Choice of biaxial strain in the (010) plane for a target minimum direct gap of BaTeSe (Fmmm)

The minimum direct gap of BaTeSe (Fmmm) should reach 1.07 eV, within 0.01 eV. The biaxial strain in the (010) plane needed for this is found by PBEsol calculations in GPAW 26.7.0. Only the settings -1, -0.5, 0, +0.5 and +1 % are accessible to the calculations.

We start at 0 % and obtain 0.99 eV. This lies below the target. To find the direction, a second run is made at +0.5 %, which gives 0.95 eV. By linear estimate from the last two runs, the target lies at about -1.00 %. The run at -1 %, the nearest setting available, gives 1.07 eV. With the target of 1.07 eV met within tolerance, no further run is needed. The search took three runs.